Our aim is to find the biaxial strain in the (001) plane at which HgCdSe2 (P-4m2) has a density of 6.50 g/cm³, within 0.01 g/cm³. To this end we carry out a series of PET-OMat-S calculations in UPET. The calculations, however, can be carried out only at -4.5, -3, -1.5 and 0 %, so any answer has to come from among these settings.

The first run, at -3 %, gives 6.57 g/cm³.

To correct a value that is too high, we use the fact that stretching a crystal usually lowers its density. It points to -1.5 % as the next setting, for which we find 6.50 g/cm³.

The result therefore lies close enough to the target of 6.50 g/cm³, and we stop after two runs.